We want to find the pressure at which RbK2BiCl6 (Fm-3m) has a density of 2.823 g/cm³, give or take 0.020 g/cm³. To get there, we run PET-OMAD-S in UPET. We can only run it at 0, 1.5, 3 and 4.5 GPa, so those are the settings to pick from.

At 0 GPa, the result is 2.609 g/cm³. We know that pressure raises the density. With the current value too low, the sensible next step is 3 GPa, and that gives 2.972 g/cm³.

From a straight line through the last two runs, the target should be around 1.8 GPa. We run at 1.5 GPa, the nearest available setting, and get 2.815 g/cm³. So we're within the tolerance, and that ends the search.